Which of 16 films that contain oxygen has a work function of 3.53 eV, within 0.10 eV? We calculate the work function one candidate at a time with PBE in VASP. We start from the mean nearest-neighbour distance of the candidates, as found in earlier calculations.

```
candidate       crystal structure                     film  mean nearest-neighbour distance (Å)
VRuO4(010)                   Cmmm                   13.3 Å                                1.860
CoPdO2(11-20)                R-3m                    5.7 Å                                1.890
RhIrO4(100)                  Cmmm                    6.4 Å                                1.962
CuAgO2(010)                  C2/m                    4.2 Å                                1.924
LiNiIO6(11-20)               P312                    5.0 Å                                1.832
NbWO4(100)                   Cmmm                    7.0 Å                                1.952
TiVO4(010)                   Cmmm                   13.2 Å                                1.877
Si2SeO3(100)                    –   8 Å, Se at the surface                                1.881
BaAgO2(001)                  Cmcm                    6.6 Å                                2.190
IrSnO4(100)                  Cmmm                   10.0 Å                                1.999
Mg3Ni2O5(0001)                  –  11 Å, Ni at the surface                                2.034
TiCoO3(0001)                  R-3                    4.7 Å                                1.866
LaCuSbO(101)               P4/nmm                    7.6 Å                                2.385
SrCuO2(001)                  Cmcm                    6.0 Å                                2.048
WO2(001)                 P4_2/mnm                    5.4 Å                                1.918
TaWO4(010)                   Cmmm                   10.6 Å                                1.985
```

We are guided by a trend from earlier results for films that contain oxygen: a larger mean nearest-neighbour distance mostly comes with a smaller work function.

Our first calculation, for WO2(001), yields 3.83 eV.

The result is above the target. Next is NbWO4(100), with a larger mean nearest-neighbour distance of 1.952 Å, giving 5.12 eV.

The result for NbWO4(100) breaks the rule of thumb, a reminder that the mean nearest-neighbour distance is not the only factor. The search continues. To bring the value down, the search moves to a larger mean nearest-neighbour distance and takes BaAgO2(001) (2.190 Å), which gives 3.58 eV.

This crystal is the one we were looking for, and the search ends here after three runs.